The density of Li3AsO4 (Pnma) is calculated at several values of biaxial strain in the (001) plane with PBE in VASP, until it reaches 2.96 g/cm³ to within 0.01 g/cm³. Results can only be obtained for -1.5, -0.75, 0, +0.75 and +1.5 %.

At 0 %, the first calculation gives 2.98 g/cm³. At this stage the result is too high. It is known that stretching a crystal usually lowers its density, so the search moved to +1.5 %, which gave 2.93 g/cm³. A linear estimate from the last two runs puts the target at roughly +0.60 %. The closest setting available is +0.75 %, and it gives 2.96 g/cm³. That is close enough to the target of 2.96 g/cm³, and the search stops after three runs.